# A worked search: volume per atom across crystals that contain aluminium

We have 10 crystals that contain aluminium and want one whose volume per atom is 33.73 Å³, give or take 0.70 Å³. The volume per atom is calculated with UPET at the PET-OMat-S level, one crystal at a time. Before we start, here is the mean atomic mass of each candidate, which is known in advance.

\begin{tabular}{lrr}
\hline
candidate & structure & mean atomic mass (u) \\
\hline
Ti2Al2Cu & R3m & 42.6 \\
Ti2AlSi2Ge & C2 & 41.9 \\
Al2Ga2SbAs2P & C2 & 62.0 \\
Al2InP2N & I-4m2 & 40.8 \\
AlB3N4 & Pm & 14.4 \\
Sr4AlGa3Si4H4 & P3m1 & 43.9 \\
AlGaBi2 & R3m & 128.7 \\
Al2W3MoN6 & Cm & 65.5 \\
AlPbP & P3m1 & 88.4 \\
CaMg2Al2 & Cm & 28.5 \\
\hline
\end{tabular}

Earlier results for crystals that contain aluminium show that those with a higher mean atomic mass mostly have a larger volume per atom. We use this to guide our choice.

1. Our first calculation is for CaMg2Al2, and it gives 24.48 Å³.
2. That is too low, so we pick a crystal with a higher mean atomic mass: Al2W3MoN6, whose mean atomic mass is 65.5 u. It gives 9.87 Å³.
3. For Al2W3MoN6, the result moved away from the target, not towards it. The mean atomic mass clearly does not tell the whole story, so the search goes on. Since the value is too low, we look for a higher mean atomic mass. AlGaBi2 has 128.7 u, and its result is 33.77 Å³.

That is close enough to the target of 33.73 Å³, so the search ends with this crystal.